**Finding the pressure at which AlB3N4 (Imm2) attains a chosen band gap**

At what pressure does AlB3N4 (Imm2) reach a band gap of 2.14 eV, within 0.01 eV? I addressed this with a series of PBE+D3(BJ) calculations in SIESTA. Calculations can be carried out only at the following settings: 0, 0.5, 1 and 2 GPa.

My first run used 0.5 GPa and gave a value of 2.08 eV.

The result is too low, but one point cannot show the direction of change, so I added a run at 0 GPa. This gave 2.14 eV. With this value inside the tolerance, I stopped the search after two runs in total.